Finding a crystal with a chosen electron affinity among films with (010) faces that contain sulfur

There are 15 films with (010) faces that contain sulfur to choose from. We look for one with an electron affinity of 4.7 eV, within 0.1 eV. The electron affinity is calculated with PBEsol in Quantum ESPRESSO 7.5, one candidate at a time.

The table below lists the band gap of each candidate from earlier calculations.

| candidate | crystal structure | film | band gap (eV) |
|---|---|---|---|
| SrSO3(010) | P2_1/m | 10.5 Å | 3.86 |
| BaSn2PbS4(010) | C2/m | 4.2 Å | 1.94 |
| KCSN(010) | Pbcm | 9.9 Å | 4.15 |
| PbSO3(010) | P2_1/m | 5.3 Å | 3.27 |
| SnS(010) | Pnma | 8.1 Å | 1.07 |
| GaCuSeS(010) | Cc | 11.5 Å | 1.11 |
| La2S2O(010) | Pnma | 4.1 Å | 2.67 |
| La2FeS2O2(010) | C2/m | 5.8 Å | 0.18 |
| CuAgS(010) | Pnma | 4.0 Å | 2.35 |
| CsSO2F(010) | Pnma | 6.3 Å | 4.41 |
| HfSnS4(010) | Pc | 18.9 Å | 0.50 |
| Sn2TeS(010) | Cm | 4.3 Å | 1.12 |
| AlGa2InS6(010) | Cm | 7.4 Å | 0.71 |
| ZnCd2SeS2(010) | Imm2 | 18.2 Å | 1.25 |
| MgZnCd2S4(010) | Cm | 8.0 Å | 2.31 |

Among films with (010) faces that contain sulfur, a larger band gap mostly goes with a smaller electron affinity. This is known from earlier results. It guides the choice of candidates. We start with GaCuSeS(010). The result is 4.1 eV. This is too low. So we pick a crystal with a smaller band gap: HfSnS4(010), with 0.50 eV. It gives 5.5 eV. By a straight line through the last two results, we need a band gap of about 0.85 eV. AlGa2InS6(010) has 0.71 eV, the nearest value left. Its result is 4.7 eV. This crystal meets the tolerance. The search ends after three runs.